# Finding the pressure that sets the density of SrBi2O6 (P-31m)

For SrBi2O6 (P-31m), the pressure is adjusted until the density comes to 7.41 g/cm³, within 0.05 g/cm³. The density is calculated with MACE-MPA-0 in MACE 0.3.16. Runs are available only at 0, 3, 6, 9 and 12 GPa.

Run one is at 6 GPa and gives 7.18 g/cm³. So far the result is too low. Because pressure raises the density, the search moved to 12 GPa. That run gave 7.62 g/cm³. From a straight line through the last two runs, the target lies at about 9.1 GPa. At 9 GPa, the nearest setting, the result is 7.42 g/cm³. No further runs are needed. The tolerance is met.